Screening crystals of space group R3c for a target band gap

We looked for a crystal with a band gap of 5.90 eV, give or take 0.20 eV, among 15 crystals of space group R3c. Candidates were calculated one by one with HSE06@PBE in GPAW. For the structures, we relied on a prior relaxation with PBEsol. For each candidate, the mean atomic mass is already available:

```
candidate	mean atomic mass (u)
AgNbO3	50
HfZnO3	58
NaTaO3	50
ZnSnO3	46
Au3SbS3	116
AlBiSe3	95
AlGaO3	29
CdSnO3	56
Ag3PS3	64
InBiC3N6	40
Ag3AsO3	64
Ag3AsS3	71
AlInO3	38
ZnGeO3	37
ZnSiO3	28
```

For crystals of space group R3c, earlier results point to a rule: a higher mean atomic mass usually means a smaller band gap. That guides the choice of candidates.

A first calculation for NaTaO3 gives a band gap of 4.59 eV.

Since that is too low, we pick AlGaO3, whose mean atomic mass is lower at 29 u. Its result is 5.76 eV.

So this is the crystal we were looking for.